To identify a crystal with a minimum direct gap of 2.5 eV (tolerance 0.1 eV) among 9 crystals that contain titanium, PBEsol calculations were run in VASP for one candidate at a time. Earlier calculations had given the mean nearest-neighbour distance of every candidate. These values are collected in the following table.

```
candidate	mean nearest-neighbour distance (Å)
BaTiFe2O6 (R3)	2.003
TiZnBi2O6 (R3)	2.017
CsRbTiI3Br3 (C2)	2.869
Ti2Pt2SiGe (P-4m2)	2.538
SrCaHfTiO6 (I-4)	2.076
SrLaTiAlO6 (F-43m)	2.059
BaSrTiO4 (I4mm)	2.155
TiMnAlPt (F-43m)	2.590
Ba2Zr2Ti3O12 (R-3)	1.999
```

The choice was guided by earlier results for crystals that contain titanium, in which a larger mean nearest-neighbour distance mostly went with a smaller minimum direct gap. The initial candidate, TiMnAlPt, gave a minimum direct gap of 0.2 eV. The next candidate, Ba2Zr2Ti3O12, was chosen for its smaller mean nearest-neighbour distance of 1.999 Å, because the previous value was too low. It gave 3.0 eV. Fitting a straight line to the last two points gave a mean nearest-neighbour distance of roughly 2.105 Å for the target. The candidate nearest to this, SrCaHfTiO6 (I-4) (2.076 Å), gave 2.9 eV. The next candidate, BaSrTiO4, was chosen for its larger mean nearest-neighbour distance of 2.155 Å, because the previous value was too high. It gave 2.0 eV. The search ended without a match. From the results obtained and the rule that guided the search, the mean nearest-neighbour distance of the wanted crystal was expected to lie between 2.076 Å and 2.155 Å, but none of the untried candidates fell in that range. The closest result was that of SrCaHfTiO6 (I-4), at 2.9 eV.